The biaxial strain in the (110) plane at which HgAl2Se4 (I-4) reaches a chosen volume per atom

Using PBEsol in SIESTA, I searched for the biaxial strain in the (110) plane at which the volume per atom of HgAl2Se4 (I-4) equals 25.284 Å³, within a tolerance of 0.100 Å³. Please keep in mind that the runs are restricted to -3, -1.5, 0, +1.5 and +3 %.

I began at 0 %, which gave 25.805 Å³. It is known that stretching a crystal usually gives it more volume. As the value was too high, the next run used −1.5 %, and the result was 25.334 Å³. With this result the target is met within the tolerance, after two runs.